**Sifting through crystals of space group P-3m1 in pursuit of a given density**

Which of 13 crystals of space group P-3m1 has a density of 3.07 g/cm³, to within 0.20 g/cm³? To find out, the density is calculated for one candidate at a time with PBE in VASP. The mean atomic mass of each candidate is already known, and is listed below.

```
candidate  mean atomic mass (u)
Al3WO2                     49.5
Ti3Ge2                     57.8
Li4BH                       6.6
Al2P3                      29.4
LiIn4                      93.2
ScTi2O2                    34.5
Zr2TeSe                    97.3
Hf4F3                     110.1
Li2Se3                     50.2
PbTe                      167.4
MgZn4O                     50.3
Ni3Cu2                     60.6
GaGe2Se                    73.5
```

The choice is guided by what earlier results show for crystals of space group P-3m1: those with a higher mean atomic mass mostly also have a higher density.

First up is Al3WO2: its density comes out at 6.78 g/cm³. To bring the value down, the next choice has a lower mean atomic mass: Li4BH, at 6.6 u, giving 0.95 g/cm³. A linear estimate from the two latest results places the target at about 22.2 u in mean atomic mass. Al2P3, at 29.4 u, is the closest remaining candidate, giving 2.98 g/cm³. That settles it: this is the crystal that meets the target of 3.07 g/cm³.